At what biaxial strain in the (111) plane is the volume per atom of Mg2AgAu (Heusler) equal to 16.25 Å³, within 0.06 Å³? We settle this with LDA calculations in the unnamed plane-wave code. Only the settings -3, -1.5, 0, +1.5 and +3 % can actually be computed here.

Starting at +3 %, we obtain 17.45 Å³. So far the result is too high. We know that stretching a crystal usually gives it more volume. That points us to +1.5 %, and this run gives 17.07 Å³. Drawing a straight line through the last two results, we expect the target at about -1.7 %. At -1.5 %, the nearest setting we can use, the result is 16.38 Å³. Still short of the target, so we push on to -3 %, which gives 16.07 Å³. The target of 16.25 Å³ lies between the results for -3 % and -1.5 %, but neither is within the tolerance. The closest is -1.5 %, with 16.38 Å³. A straight line between the two results would reach the target at about -2.1 %.